## Search among crystals that contain selenium for a wanted elastic constant C44

Using LAMMPS with Stillinger-Weber, the elastic constant C44 was computed candidate by candidate to find which of 11 crystals that contain selenium comes to 35 GPa within 1 GPa. Earlier calculations provide the volume per atom of each candidate, as given in the table below.

```
candidate    structure  volume per atom (Å³)
Cd5HgSe4S2        P3m1                26.777
ZnCd2Se2S        I-4m2                25.016
Cd4Te2SeS          R3m                29.931
Hg5Te2Se2S         R3m                29.552
Zn4HgSe2S3         R3m                21.961
Hg4SeS3           P3m1                25.833
Cd6Te2SeS3        P3m1                28.105
Cd3HgSeS3         P3m1                25.592
Cd7Se2S5           R3m                25.625
Cd5TeSeS3          R3m                27.036
Zn2Cd2Te3Se       P3m1                29.457
```

Since, for crystals that contain selenium, a larger volume per atom has mostly been found together with a lower elastic constant C44, this trend served as a guide for the choice.

The search opens with Cd3HgSeS3, whose elastic constant C44 comes out at 31 GPa. Since the value is below the target, the next choice is ZnCd2Se2S, whose volume per atom is smaller at 25.016 Å³. The result is 35 GPa. Hence this crystal is the one being looked for, and no further candidates need to be examined.